Among 15 films with (001) faces that contain silver, a crystal with a work function of 3.74 eV within 0.05 eV is sought. The work function is obtained for one candidate after another from r2SCAN calculations in the unnamed code.

Earlier calculations provide the mean nearest-neighbour distance for each candidate. These values are given in the following table.

| candidate | crystal structure | film | mean nearest-neighbour distance (Å) |
|---|---|---|---|
| Al5Ag(001) | P2/m | 20.8 Å | 2.8095 |
| AlAg8(001) | I4/mmm | 4.1 Å | 2.7744 |
| Ag2Au(001) | – | 12 Å, Au at the surface | 2.8292 |
| Ag(001) | fcc | 12.2 Å | 2.8820 |
| Al3Cu2Ag(001) | – | 13 Å, Ag at the surface | 2.5543 |
| Ag2Pt(001) | – | 12 Å, Pt at the surface | 2.8292 |
| InCu2Ag2Sn(001) | – | 13 Å, In at the surface | 2.7050 |
| ZrAg(001) | P4/nmm | 6.5 Å | 2.8819 |
| ZrHfAg(001) | – | 12 Å, Hf at the surface | 2.9760 |
| Cu2Ag2SnSb(001) | – | 13 Å, Sb at the surface | 2.7085 |
| Cu2Ag2PdSn(001) | – | 13 Å, Pd at the surface | 2.6812 |
| Zr2Ag(001) | I4/mmm | 17.9 Å | 3.0038 |
| Al3Ag(001) | P2/c | 12.1 Å | 2.8014 |
| CuAg2(001) | – | 12 Å, Cu at the surface | 2.7091 |
| ZrTiAg(001) | – | 12 Å, Ti at the surface | 2.8980 |

The selection relies on a trend seen in earlier results for films with (001) faces that contain silver: those with a larger mean nearest-neighbour distance mostly have a smaller work function.

The search begins with CuAg2(001). Its work function is calculated as 4.27 eV.

To lower the result, the next crystal has a larger mean nearest-neighbour distance: Ag2Pt(001), at 2.8292 Å. Its calculation gives 5.83 eV.

Against the expected tendency, Ag2Pt(001) gives a result further from the target. The mean nearest-neighbour distance evidently does not determine the outcome on its own, and the search proceeds. With the result too high, a candidate with a larger mean nearest-neighbour distance is selected, namely Zr2Ag(001) at 3.0038 Å. It yields 3.73 eV.

After three runs, Zr2Ag(001) is found to meet the target, with 3.73 eV.